To find out at which pressure the mean nearest-neighbour distance of TiS2 (Fd-3m) equals 2.3962 Å to within 0.0020 Å, a series of PBE calculations was run in SIESTA. Only the settings 0, 2, 4, 6 and 8 GPa were available for the runs.

The search begins at 0 GPa, where the result is 2.4411 Å. It is known that pressure usually brings the atoms closer together. As the current value was too high, this pointed towards 2 GPa, and that run returned 2.4276 Å.

From a linear estimate based on the last two runs, the target should be reached at about 6.7 GPa. Running at the nearest available setting, 6 GPa, gives 2.4058 Å. Drawing a straight line through the last two results, the target would be reached at about 7.8 GPa. The closest setting available is 8 GPa, and it gives 2.3965 Å. That is within the tolerance, so this run concluded the search.